Calculations with LDA in GPAW are used to find the pressure that brings the lattice parameter a of ScAlN2 (P-4m2) to 3.1966 Å within 0.0010 Å. Calculations are available only at the following settings: 0, 1.5, 3 and 4.5 GPa.

The first run, at 0 GPa, gives 3.2237 Å. The value so far is too high. Since pressure usually shortens the lattice parameters, the next run uses 3 GPa, which gives 3.2056 Å. Using a linear estimate from the last two runs, the target lies at about 4.5 GPa. The nearest available setting, 4.5 GPa, gives 3.1969 Å. This meets the tolerance, and the search is complete after three runs.